Which of these 13 films with (10-10) faces has a surface energy of 0.838 J/m², give or take 0.100 J/m²? We work through them one by one with PET-MAD-S 1.6 runs in UPET 0.3.1. The table below gives the mean nearest-neighbour distance of each candidate, taken from earlier calculations.

| candidate | crystal structure | film | mean nearest-neighbour distance (Å) |
|---|---|---|---|
| MgSe(10-10) | wurtzite | 18.3 Å | 2.5421 |
| Co2NiSi6(10-10) | P-3m1 | 13.0 Å | 2.2727 |
| TaMoN2(10-10) | P-3m1 | 5.0 Å | 2.1053 |
| MoP(10-10) | NiAs type | 11.0 Å | 2.4000 |
| Pt(10-10) | hcp | 12.0 Å | 2.7302 |
| ZrTi(10-10) | P-3m1 | 7.9 Å | 2.8943 |
| AlP(10-10) | wurtzite | 13.4 Å | 2.3295 |
| RhPb(10-10) | P6/mmm | 6.5 Å | 2.7243 |
| CdAuSn2(10-10) | P-3m1 | 3.9 Å | 2.7873 |
| Cs3RbI2Br2(10-10) | R-3m | 7.4 Å | 3.5186 |
| Zr3CN2(10-10) | P-3m1 | 5.6 Å | 2.0944 |
| ZrTa2C3(10-10) | P-3m1 | 11.1 Å | 2.1200 |
| GaSe(10-10) | NiAs type | 6.5 Å | 2.6451 |

The choice is guided by earlier results for films with (10-10) faces, where a larger mean nearest-neighbour distance mostly came with a lower surface energy.

Starting with Zr3CN2(10-10): 2.847 J/m². Too high, so we chose CdAuSn2(10-10), with a larger mean nearest-neighbour distance of 2.7873 Å. It gives 0.454 J/m². The linear estimate points to a mean nearest-neighbour distance of about 2.6761 Å. Closest among the rest is GaSe(10-10), with 2.6451 Å. Result: 0.252 J/m². The result for GaSe(10-10) goes against the guide, so there is more at play than mean nearest-neighbour distance. We keep going. Since the value is too low, we try AlP(10-10), which has a smaller mean nearest-neighbour distance of 2.3295 Å. Result: 0.893 J/m². This one fits 0.838 J/m² within the tolerance, so the search ends here after four runs.